### ScNbH2 (Pmmm): finding the right biaxial strain in the (100) plane for a target minimum optical phonon frequency

What biaxial strain in the (100) plane puts the minimum optical phonon frequency of ScNbH2 (Pmmm) at 205.55 cm⁻¹? Within 0.80 cm⁻¹ is good enough. We try settings one by one with PET-MAD-S 1.6 in UPET. We can't pick any setting we like. We can run at 0, +1.2, +2.4 and +3.6 %, and only there.

We start at 0 %. That gives 190.31 cm⁻¹. Too low at the extreme setting. So we can drop that end and look only the other way. +2.4 % is next. The result is 201.20 cm⁻¹. The straight line through the last two results reaches the target near +3.4 %. So next is +3.6 %, the closest we have. That gives 205.41 cm⁻¹. This one is within the tolerance. So we are finished. It took three runs.